A target Debye temperature among crystals of four elements

Among 8 crystals of four elements, the search looks for one with a Debye temperature of 450.89 K, within 10.00 K. Each candidate is calculated separately with PET-OMat-S in UPET 0.3.1.

For all candidates, the mean atomic mass is known beforehand:

```
candidate    structure  mean atomic mass (u)
HfMn6Ge2Sn4     P6/mmm                 86.79
Al4NiCuIr2        Cmmm                 76.83
Hf2TaNb2C5        C2/m                 78.38
Y2Sc2InN5         R-3m                 45.26
Nb2Mo2Se5S          Pm                 80.46
Li2NbVO6            R3                 25.37
TiMn2Co4Sb      P4/mmm                 64.40
GaIn2BSb4          R3m                 99.65
```

Among crystals of four elements, a higher mean atomic mass mostly goes with a lower Debye temperature, according to earlier results. This guides the choice of candidates.

Calculation of Nb2Mo2Se5S comes first and gives 282.04 K.

Since the value is below the target, a crystal with a lower mean atomic mass is chosen next. This is Y2Sc2InN5, at 45.26 u, and it gives 608.80 K.

The last two results define a straight line that meets the target at a mean atomic mass of about 62.27 u. The nearest remaining candidate, TiMn2Co4Sb at 64.40 u, yields 448.15 K.

This crystal meets the target of 450.89 K, found after three runs.